**A crystal with a target maximum zone-centre phonon frequency without LO shift among crystals of space group Pm-3n**

Which of 9 crystals of space group Pm-3n has a maximum zone-centre phonon frequency without LO shift of 425.1 cm⁻¹, within 5.0 cm⁻¹? I calculated the maximum zone-centre phonon frequency without LO shift for one candidate at a time, using PBEsol in Quantum ESPRESSO. For each candidate, the bulk modulus is known from previous calculations:

| candidate | bulk modulus (GPa) |
|---|---|
| GaMo3 | 249.24 |
| Nb3Ir | 239.58 |
| AlMo3 | 240.28 |
| Zr3Hg | 116.85 |
| Hf3Ge | 123.69 |
| V3Co | 232.18 |
| Ti3Hg | 132.71 |
| Cr3Si | 268.04 |
| V3Sb | 191.70 |

For crystals of space group Pm-3n, earlier results show a higher maximum zone-centre phonon frequency without LO shift mostly in those with a higher bulk modulus. The search follows this.

AlMo3 comes first. The calculation gives 354.7 cm⁻¹.

That is too low, so the next candidate has a higher bulk modulus: Cr3Si, at 268.04 GPa. It gives 426.7 cm⁻¹.

That meets the target of 425.1 cm⁻¹, and the search stops after two runs.